# Matching a target bulk modulus among crystals that contain niobium

The bulk modulus of 8 crystals that contain niobium is not yet known. One with 161.58 GPa, within 7.00 GPa, is wanted. They are calculated one at a time with PET-OMat-S in UPET.

The candidates and their formation energies from earlier calculations are listed in the table.

| candidate | structure | formation energy (eV/atom) |
|---|---|---|
| TaNb3N4 | C2/c | −1.08 |
| Hf2NbMoC4 | R3m | −0.64 |
| TaNbC | P-3m1 | −0.57 |
| NbMoGe4 | P4/mmm | −0.20 |
| NbV2Zn | Ama2 | 0.06 |
| Ta2Nb2SbAs4P3 | Cm | −0.46 |
| TaNb2CN2 | Amm2 | −0.91 |
| HfNbMo2C2 | P3m1 | −0.39 |

Earlier results on crystals that contain niobium give a trend. Where the formation energy is higher, the bulk modulus is mostly lower. The choice of candidate follows it.

First comes TaNbC, with a bulk modulus of 220.35 GPa. Since this exceeds the target, the search moves to a higher formation energy. HfNbMo2C2 has −0.39 eV/atom and gives 212.99 GPa. The result is above the target, so a crystal with a higher formation energy comes next. This is NbMoGe4, with −0.20 eV/atom. Its result is 138.83 GPa. After three runs, the search stops here. The wanted crystal should have a formation energy from −0.39 eV/atom to −0.20 eV/atom. This follows from the results so far and the search rule. No remaining candidate lies in that window. The closest result was for NbMoGe4, with 138.83 GPa.